# Searching crystals that contain potassium for a given density

Target: a density of 3.60 g/cm³, within 0.09 g/cm³. Candidates: 14 crystals that contain potassium. Each is calculated in turn with PBEsol, using VASP 6.6.1. The table lists the known mean atomic mass of each candidate.

| candidate | mean atomic mass (u) |
|---|---|
| KBe2BH2O3 (R32) | 13.11 |
| CsKCa2P2 (Pmmm) | 52.35 |
| K7NaO4 (P-43m) | 30.06 |
| KNaSe (Pnma) | 47.02 |
| K2CdHgCl6 (P4/mmm) | 60.39 |
| K2PdF4 (I4/mmm) | 37.23 |
| KSnI2Br (Amm2) | 98.30 |
| KBS2 (R3m) | 28.51 |
| CsKInAgBr6 (F-43m) | 87.41 |
| K2Ni3SbO8 (R-3m) | 36.00 |
| KGaTe2 (I-42d) | 91.01 |
| KPb3 (Cu3Au type) | 165.17 |
| K2AuPCl6 (Fm-3m) | 51.88 |
| KCaCO3F (P-6m2) | 22.60 |

Guide: among crystals that contain potassium, earlier results link a higher mean atomic mass with a higher density in most cases.

K7NaO4 is calculated first and gives 2.44 g/cm³.

The value falls short of the target, so the choice moves to a higher mean atomic mass. K2CdHgCl6 (60.39 u) gives 3.57 g/cm³.

The search is over: this is the crystal sought. Total: two runs.